Our goal here: a mean nearest-neighbour distance of 2.1903 Å for Ba3Ti2SnO9 (P4/mmm), within 0.0008 Å, by choosing the right strain along [001] under uniaxial stress. All runs are done with PBE in VASP. Calculations are limited to this set: -1.6, -0.8, 0, +0.8 and +1.6 %.

The first run, at 0 %, gives 2.1862 Å.
The result so far is too low. Since stretching a crystal usually moves its atoms apart, the next run uses +0.8 %, which gives 2.1904 Å.
The result lies within the tolerance, which completes the search.
For the record, interpolation between runs gives about +0.781 % for exactly 2.1903 Å.